For KSnI2Br (Amm2), we search for the pressure that gives a lattice parameter b of 11.945 Å, with a tolerance of 0.050 Å. The calculations use r2SCAN in VASP 6.6.1. Calculations are limited to this set: 0, 1.5, 3 and 6 GPa.

We start at 0 GPa and get 12.559 Å. A value that is too high has to be corrected, and because pressure usually shortens the lattice parameters, the correction means going to 1.5 GPa. That run gives 12.204 Å. A straight line through the last two runs reaches the target at about 2.6 GPa. The nearest setting available is 3 GPa, which gives 11.971 Å. The result lies within the tolerance, which completes the search.